## Search over pressure for a chosen electronic permittivity of AlBiO3 (cubic perovskite)

The aim was to find the pressure at which the electronic permittivity of AlBiO3 (cubic perovskite) reached 8.078, within 0.007. This was determined by calculations with PBEsol in VASP. The available settings were limited to 0, 2, 4, 6 and 8 GPa, and no runs were made at other values.

Starting at 0 GPa, the calculation returned 8.161.
The value from the first run was too high, and that run had already used a setting at the limit of the range. This left settings on one side only. The run with 4 GPa gave 8.081.
The result lay within the tolerance around the target of 8.078, so no further run was made.